### Adjusting pressure to reach a given band gap in Sr2ZrSnO6 (P4/mmm)

At which pressure does Sr2ZrSnO6 (P4/mmm) have a band gap of 2.68 eV, within 0.03 eV? This is determined with PBE calculations in GPAW 26.7.0. Runs are possible only at 0, 3, 6 and 9 GPa.

The search begins at 0 GPa, with a result of 2.48 eV.

The opening run at the end of the available range fell short of the target. With one side excluded, 6 GPa is tried next. It gives 2.90 eV.

A linear estimate from the last two runs puts the target at about 2.9 GPa. The run at 3 GPa, the closest setting, gives 2.69 eV.

The result lies within the tolerance, and no further runs are needed.